## The lattice parameter a of crystals of space group Pmm2 and the search for a target value

Search over 10 crystals of space group Pmm2 for a lattice parameter a of 3.8937 Å within 0.0200 Å. Method: WC in GPAW, one candidate per run.

Candidates with their known mean atomic mass:

```
candidate	mean atomic mass (u)
NbVN2	43
Ba2LaTaO6	69
GaInAsP	73
BeCd2HgS4	70
Si2GeSn	62
BeCd2HgSe4	94
Li2HfPbSe4	89
NaZn2TlF6	47
BeCd2HgTe4	118
GaInSbAs	95
```

Guide: for crystals of space group Pmm2, earlier results show a larger lattice parameter a mostly where the mean atomic mass is higher. For BeCd2HgSe4, tried first, the lattice parameter a comes out at 4.0976 Å. The result is too high. Li2HfPbSe4, with the lower mean atomic mass of 89 u, follows and gives 3.8948 Å. The result meets 3.8937 Å within the tolerance, and this crystal is the one looked for.